**A screen of crystals that contain yttrium by band gap**

We looked among 12 crystals that contain yttrium for one whose band gap came to 3.588 eV, within 0.200 eV, calculating one candidate after another with r2SCAN in GPAW. For each candidate, the mean atomic mass was known beforehand:

| candidate | mean atomic mass (u) |
|---|---|
| Cs3YBr6 (Fm-3m) | 96.7 |
| YScN2 (P4/mmm) | 40.5 |
| YSc4N5 (C2/m) | 33.9 |
| YNbN2 (P-6m2) | 52.5 |
| YCu2Sn (Heusler) | 83.7 |
| LuYIn6 (P4/mmm) | 119.1 |
| Lu2Y2S3O3 (C2) | 67.2 |
| YScAl2N4 (Pmmm) | 30.5 |
| YTe (zinc blende) | 108.3 |
| Y3Si6N11 (P4bm) | 29.5 |
| Y2SiGeO7 (Cm) | 35.5 |
| YCu5 (P6/mmm) | 67.8 |

Earlier results for crystals that contain yttrium showed that those with a higher mean atomic mass mostly had a smaller band gap, and this guided the choice.

First came YCu2Sn, and its band gap turned out to be 0.000 eV. Since the value was below the target, Y3Si6N11 was tried next, with a lower mean atomic mass of 29.5 u. The result was 3.486 eV. This was the crystal in question, since its value lay within the tolerance of the target.